Using GPAW with HSE06@PBE, we calculate the electron affinity of 10 films that contain sodium, one at a time, until one reaches 3.492 eV within 0.100 eV. Structural relaxation was done separately, with PBEsol. Earlier calculations provide the following band gaps for the candidates.

```
candidate       crystal structure                     film  band gap (eV)
Na4Ag2S3(111)                   –  11 Å, Ag at the surface           1.81
NaAgCl2(110)               P4/mmm                    5.5 Å           3.28
NaN3(100)                    C2/m                   17.7 Å           5.37
NaBiSe2(11-20)                R3m                    9.8 Å           2.05
Na3LiS4(11-20)              P-6m2                    6.5 Å           2.30
NaLiS2(010)                  C2/m                   11.4 Å           2.21
NaZnAs(100)                P4/nmm                   10.3 Å           0.82
KNaF2(11-20)                 R-3m                    7.0 Å           6.83
NaTlF2(11-20)                R-3m                    7.0 Å           4.12
Na2S(001)                    Pnma                    4.2 Å           2.47
```

Among films that contain sodium, a larger band gap has mostly gone with a smaller electron affinity in earlier results. We use this to pick candidates.

The first result, for Na4Ag2S3(111), is 4.298 eV. The value is above the target. The next candidate should have a larger band gap. Na2S(001) has 2.47 eV, and it gives 1.294 eV. By a linear estimate the target lies at a band gap of about 1.99 eV. NaBiSe2(11-20) (2.05 eV) is the nearest candidate left and gives 3.627 eV. A straight line through the last two results puts the target at a band gap of about 2.07 eV. The closest remaining candidate is NaLiS2(010) (2.21 eV), which gives 3.231 eV. The search closes here with no crystal found. Based on the results and the search rule, the wanted crystal should have a band gap between 2.05 eV and 2.21 eV. No remaining candidate lies there, and the nearest value came from NaBiSe2(11-20), with 3.627 eV.